Target: a volume per atom of 19.37 Å³ for TaW3Se6S2 (Pm), within 0.03 Å³. The strain along [001] under uniaxial stress is varied, and each run is calculated with PBE+D3(BJ) in VASP 6.6.1. Results can be obtained for -1.5, -0.75, 0, +0.75 and +1.5 %, but not for intermediate or other settings.

The first run, at 0 %, gives 19.51 Å³. The result so far is too high. The search continues on the side indicated by the fact that stretching a crystal usually gives it more volume, with -1.5 % giving 19.25 Å³. A straight line through the two latest results meets the target near -0.81 %, so -0.75 % is run next. It gives 19.38 Å³. The result is within tolerance, which ends the search after three runs.